At which biaxial strain in the (001) plane does the mean nearest-neighbour distance of WO3 (P-42_1m) reach 1.814 Å, within 0.001 Å? We answer this with r2SCAN calculations in VASP. The accessible settings are restricted to -1.2, 0, +1.2 and +2.4 %.

Starting at 0 % gives 1.798 Å.

The value is too low. Since stretching a crystal usually moves its atoms apart, the next setting is +1.2 %, which gives 1.803 Å.

The step went the right way but not far enough, so +2.4 % follows. It gives 1.814 Å.

This satisfies the tolerance, and the search is complete after three runs.